# The hunt through films that contain nitrogen for a given band gap

The search covers 10 films that contain nitrogen, looking for one with a band gap of 2.173 eV, within 0.100 eV. Each candidate is calculated separately with PBEsol in VASP.

The table shows the mean nearest-neighbour distance for every candidate, taken from earlier calculations.

| candidate | crystal structure | film | mean nearest-neighbour distance (Å) |
|---|---|---|---|
| Al3In2N5(001) | – | 10 Å, In at the surface | 2.028 |
| Al2PN(11-20) | R3m | 3.5 Å | 1.927 |
| Al2GaN3(11-20) | P3m1 | 6.2 Å | 1.836 |
| AlB3N4(11-20) | P3m1 | 5.4 Å | 1.472 |
| GaInAsN(11-20) | P3m1 | 5.6 Å | 2.073 |
| Ti5NbN6(100) | C2/m | 12.7 Å | 2.065 |
| Sc2InN3(010) | Immm | 9.1 Å | 2.214 |
| HfN(001) | rock salt | 9.0 Å | 2.172 |
| AlIn2Sb2N(100) | I-4m2 | 8.2 Å | 2.404 |
| Sr4MgZnN4(100) | Cmmm | 5.4 Å | 2.149 |

A pattern from earlier results for films that contain nitrogen helps here: those whose mean nearest-neighbour distance is larger mostly have a band gap that is smaller.

1. Calculated first, GaInAsN(11-20) yields a band gap of 0.460 eV.
2. The result is too low. Aiming higher, we pick a candidate with a smaller mean nearest-neighbour distance, namely Al2GaN3(11-20) with 1.836 Å, and obtain 2.157 eV.

That matches the target of 2.173 eV within the tolerance, so the search ends with this crystal.